The aim here is to find the shear strain between [11-20] and [1-100] at which the Fermi velocity of MoN (NiAs type) reaches 7.041 ×10⁵ m/s, to within 0.010 ×10⁵ m/s. This was done with calculations using PBEsol in GPAW. The calculations were limited to the settings 0, +1.8, +3.6 and +5.4 %. Any answer therefore refers to one of these values rather than to a point in between.

At +1.8 %, the first calculation gives 6.992 ×10⁵ m/s. This is too low, and one run does not show which way to go, so a second run was made at 0 %. It gives 7.038 ×10⁵ m/s. This is close enough to 7.041 ×10⁵ m/s to meet the tolerance, and so the search ended.